Crystals that contain hafnium and the search for a wanted band gap

We look among 10 crystals that contain hafnium for one whose band gap equals 3.416 eV to within 0.100 eV. Each candidate in turn receives a PBEsol calculation in VASP. The table below lists the formation energy for every candidate, taken from earlier calculations.

| candidate | structure | formation energy (eV/atom) |
|---|---|---|
| SrHf2PbO6 | I-42m | -3.082 |
| Zr2HfC3 | I4/mmm | -0.964 |
| Ba3Hf2PbO9 | P4/mmm | -2.913 |
| HfW5CN5 | P3m1 | -0.233 |
| HfIr2 | cubic Laves | -0.664 |
| HfSnO4 | P2_1/c | -2.675 |
| Hf2SiSnO8 | Imm2 | -2.850 |
| Sr3Hf2SnO9 | P-3m1 | -3.101 |
| ZrHf3Si2N2 | Pm | -1.225 |
| ZrHfN2 | Fdd2 | -1.937 |

The choice of the next candidate follows a trend seen in earlier results for crystals that contain hafnium: a higher formation energy mostly comes with a smaller band gap.

The first candidate is HfW5CN5, and its band gap comes out as 0.000 eV.

The value lies below the target. We therefore choose HfSnO4, with a lower formation energy of -2.675 eV/atom, and obtain 2.546 eV.

Too low a value calls for a lower formation energy. With -3.082 eV/atom, SrHf2PbO6 fits, and its calculation yields 3.440 eV.

The crystal therefore satisfies the condition, and the search stops here.